This search looks for the biaxial strain in the (0001) plane that gives WMoSe2S2 (P3m1) a band gap of 0.86 eV, allowing 0.01 eV. All runs are done in GPAW with HSE06@PBE. The structures used here come from a prior relaxation with PBE+D3(BJ). The available settings are restricted to -2, -1, 0, +1 and +2 %.

The search starts at +1 %, which gives 0.81 eV. Since the value is too low and its dependence on the setting is not yet known, a second run is made at 0 %. It gives 0.83 eV. The value approached the target but did not reach it. The next setting, -1 %, lies further on and gives 0.86 eV. This is within the tolerance of the target, and the search stops after three runs.